We look for a crystal among 12 crystals of three elements whose minimum direct gap is 1.769 eV, within 0.200 eV. The minimum direct gap is calculated with HSE06, using VASP, for one candidate after the other. For the structure relaxation, PBEsol was used, which is not the method behind the values shown here.

Here are the candidates with their mean atomic mass, which is known in advance.

```
candidate                 mean atomic mass (u)
B2PN (R3m)                                16.7
In4AsP3 (R3m)                             78.4
KCdF3 (cubic perovskite)                  41.7
Ga5AsP4 (I-4)                             54.7
HfTi3O8 (P2/m)                            37.5
LiAlS2 (P3m1)                             24.5
CaSnS2 (R-3m)                             55.7
AlInAs2 (R3m)                             72.9
Mg2TeS (P6_3mc)                           52.1
Li5TaO5 (C2/m)                            26.9
KScTe2 (R-3m)                             84.8
Ge2SnTe3 (Immm)                          107.8
```

The choice of candidate is guided by earlier results for crystals of three elements, in which a higher mean atomic mass mostly came with a smaller minimum direct gap. First, we calculate Li5TaO5. The result is 5.420 eV. Too high. The next choice is In4AsP3, with a higher mean atomic mass of 78.4 u, and it yields 1.081 eV. Drawing a straight line through the previous two points, the target should be near a mean atomic mass of 70.2 u. The nearest remaining candidate is AlInAs2, at 72.9 u, which gives 1.388 eV. The linear estimate from the last two results is a mean atomic mass of about 66.1 u. The closest remaining candidate is CaSnS2, with 55.7 u, and it yields 1.778 eV. With a result this close to 1.769 eV, this crystal is the answer, found after four runs.